Task: among 15 crystals of three elements, locate one whose volume per atom lies within 0.6 Å³ of 12.4 Å³. Each candidate gets its own PBEsol calculation in Quantum ESPRESSO 7.5. For guidance we list the known mean atomic mass of each candidate:

| candidate | mean atomic mass (u) |
|---|---|
| Li4NF (I4_1/a) | 10.1 |
| Zn3Te2S (P3m1) | 80.6 |
| HfGeO4 (Pmmn) | 52.5 |
| SrCu2S2 (I4/mmm) | 55.8 |
| Hf2TeN2 (Immm) | 102.5 |
| ScGaN2 (R3m) | 35.7 |
| FeCo2Pd (P-6m2) | 70.0 |
| BaMgS2 (P4/mmm) | 56.4 |
| InAg2Au (P-6m2) | 131.9 |
| SnSb2O6 (P-31m) | 50.9 |
| YInN2 (I4_1/amd) | 57.9 |
| ZnGeN2 (R3m) | 41.5 |
| BaZn2P2 (I4/mmm) | 66.0 |
| InCu2N (R-3m) | 64.0 |
| ZrHfN2 (C2/m) | 74.4 |

Among crystals of three elements, a higher mean atomic mass mostly goes with a larger volume per atom, according to earlier results. The search uses this to pick candidates. The calculation for Hf2TeN2, our first pick, gives 18.9 Å³. Since the value is too high, we try BaZn2P2, which has a lower mean atomic mass (66.0 u). Result: 20.4 Å³. BaZn2P2 goes the wrong way despite its mean atomic mass. The mean atomic mass alone does not decide the outcome, and the search goes on. Since the value is too high, we try ScGaN2, which has a lower mean atomic mass (35.7 u). Result: 12.8 Å³. Target reached: ScGaN2 gives 12.8 Å³, after three runs.